We want to find, among 10 crystals of space group P4/mmm that contain ruthenium, one with a bulk modulus of 212.3 GPa (within 3.0 GPa). Each candidate is calculated in turn using SevenNet-0 in SevenNet. The mean nearest-neighbour distance values below come from earlier calculations, one for each candidate.

```
candidate,mean nearest-neighbour distance (Å)
NbCo2Ru,2.61
Al2RhRu,2.58
Sr2RuPbO6,2.20
AlRu2Mo,2.65
Ba2ZrRuO6,2.22
Al2PdRu,2.60
Ti2CuRu,2.67
Ti2Ta2NbRu5,2.71
KLaRu2O6,2.14
Sr2RuSnO6,2.18
```

For crystals of space group P4/mmm that contain ruthenium, earlier results show that those with a larger mean nearest-neighbour distance mostly have a higher bulk modulus. That helps decide which candidate to try next. Starting with Ti2Ta2NbRu5, the calculated bulk modulus is 229.0 GPa. That is too high, so the next candidate should have a smaller mean nearest-neighbour distance: Al2PdRu, with 2.60 Å. It gives 173.5 GPa. A linear estimate based on the last two results points to a mean nearest-neighbour distance of around 2.68 Å. I took Ti2CuRu, whose mean nearest-neighbour distance of 2.67 Å is closest, and got 175.7 GPa. After three runs, the search ends without a match. Going by the results so far and the rule that guided the search, the crystal we want should have a mean nearest-neighbour distance between 2.67 Å and 2.71 Å, but none of the candidates left untried falls in that range. The closest result was that of Ti2Ta2NbRu5, at 229.0 GPa.